Search for the pressure that yields a specified lattice parameter b in Ba2ZrTiO6 (Pmm2)

The aim is to identify the pressure for which the lattice parameter b of Ba2ZrTiO6 (Pmm2) equals 8.071 Å to within 0.006 Å. This is addressed by calculations with VASP at the PBEsol level. Runs are possible at 0, 3, 6 and 9 GPa only, and no other settings were considered.

At 0 GPa, a value of 8.110 Å is obtained. Because pressure usually shortens the lattice parameters, and the current value is too high, the search was moved to 3 GPa. There, 8.068 Å was obtained. The target value, 8.071 Å, is thus reached within the tolerance, and the search was stopped. By interpolating between the calculated points, a setting of about 2.79 GPa is estimated for a value of exactly 8.071 Å.